This section determines the pressure required for LuNbO4 (P-4m2) to reach a density of 8.42 g/cm³ within 0.01 g/cm³. All runs were performed in Quantum ESPRESSO 7.5 at the PW91 level. Runs can be carried out at 0, 1.5, 3, 4.5 and 6 GPa and at no other settings.

The search was started at 0 GPa, where a value of 8.20 g/cm³ was obtained. As the result is too low and pressure raises the density, the search was moved accordingly. With 3 GPa, 8.35 g/cm³ was obtained.

Joining the last two results by a straight line puts the target at roughly 4.4 GPa. At 4.5 GPa, the nearest available setting, the result was 8.42 g/cm³. The target of 8.42 g/cm³ is thereby met within the tolerance, and the search was stopped.